## Searching among crystals of space group P3m1 that contain selenium for a given band gap

In this exercise we look among 12 crystals of space group P3m1 that contain selenium for one with a band gap of 1.4 eV, within 0.1 eV. The band gap is calculated for one candidate at a time with HSE06 in VASP. Before these calculations, all structures were relaxed with a different method, PBE.

The following table shows the known mean atomic mass of all candidates.

\begin{tabular}{lr}
\hline
candidate & mean atomic mass (u) \\
\hline
Cd3SnSe2S2 & 84.8 \\
Mg3TeSeS & 51.9 \\
BeCdTeSe & 82.0 \\
Zn2SeS & 60.4 \\
Hg3Te2Se & 156.0 \\
Mg2ZnCd3Se2S4 & 61.5 \\
Cd2SeS & 84.0 \\
Zn5CdSe3S3 & 64.4 \\
Hg2SeS & 128.1 \\
Cd2SnSeS2 & 81.1 \\
Mg3Cd3Se2S4 & 58.0 \\
BeCd2Te2Se & 94.7 \\
\hline
\end{tabular}

We can guide the search with a trend seen in earlier results for crystals of space group P3m1 that contain selenium: where the mean atomic mass is higher, the band gap is mostly smaller. Our first choice is Cd3SnSe2S2. Its band gap is 1.6 eV. The result lies above the target. Following the rule of thumb, we pick a crystal whose mean atomic mass is higher, namely BeCd2Te2Se (94.7 u), and obtain 1.4 eV. This matches the target of 1.4 eV, so the search stops after two runs.